The question addressed was which of 8 crystals of space group P6/mmm attains a volume per atom of 12.93 Å³, within 0.80 Å³. The volume per atom was calculated successively for single candidates, using PBE with VASP 6.6.1.

The mean atomic mass, already known for each candidate, is listed in the following table.

```
candidate  mean atomic mass (u)
ScGa3N2                   47.02
BaB2                      52.98
BeRe2O3                   71.57
HfB                       94.65
Dy3Br                    141.85
CoSi2                     38.37
Pb3Se                    175.14
Cu4Mo                     70.03
```

The selection is guided by earlier results for crystals of space group P6/mmm, in which a higher mean atomic mass mostly went with a larger volume per atom.

1. The calculations began with BaB2, whose volume per atom came out as 15.61 Å³.
2. Since the last result was too high, a candidate with a lower mean atomic mass was taken. For CoSi2 (38.37 u), 12.51 Å³ was obtained.

This crystal is therefore the one that was sought, and the search is ended.